I sought the biaxial strain in the (110) plane at which the mean nearest-neighbour distance of Al4CuRu (P4/mmm) reaches 2.5604 Å within 0.0010 Å, using PBE calculations in SIESTA. Calculations can be carried out only at the following settings: -1.5, -0.75, 0, +0.75 and +1.5 %.

I started the search at 0 %, which gave 2.5535 Å.

Given that stretching a crystal usually moves its atoms apart, and that the value so far was too low, the appropriate next setting was +0.75 %. At this setting I found 2.5583 Å.

This step went the right way but fell short, so the next run used +1.5 %. It gave 2.5638 Å.

Neither +0.75 % nor +1.5 % brought the result within the tolerance, although these adjacent settings bracket the target of 2.5604 Å. The best of the two is +0.75 %, at 2.5583 Å. By linear interpolation, the target would be met at approximately +1.04 %.